# Finding the strain along [1-100] under uniaxial stress that gives AlGa2P3 (P3m1) a chosen volume per atom

The task: find the strain along [1-100] under uniaxial stress at which AlGa2P3 (P3m1) has a volume per atom of 20.943 Å³, to within 0.030 Å³. We compute with PET-OMat-S in UPET. Only -2.4, -1.2, 0, +1.2 and +2.4 % are available as settings for the runs.

The first run, at 0 %, gives 20.867 Å³. The current result is too low. We use the fact that stretching a crystal usually gives it more volume and choose +1.2 % as the next setting. This run gives 21.003 Å³. We find no setting that satisfies the tolerance. The target 20.943 Å³ falls between the results of the adjacent settings 0 % and +1.2 %. The nearer one is +1.2 %, at 21.003 Å³, and a straight line through both results crosses the target at about +0.7 %.